This section shows how the thickness of a film with (11-20) faces needed for a mean nearest-neighbour distance of 1.849 Å in ZnGeN2 (R3m) can be found by calculation. We accept a deviation of 0.001 Å and use PET-OMat-S+D3(BJ) in UPET. In the present case, a calculation can be run at 4.8, 6.4, 8.1 and 9.7 Å only.

To begin with, we try 4.8 Å, and the result is 1.838 Å. With the first run at an end of the range and its result too low, the remaining candidates lie on one side. 6.4 Å is run next and gives 1.850 Å. This is within the tolerance of the target, so the search ends here after two runs.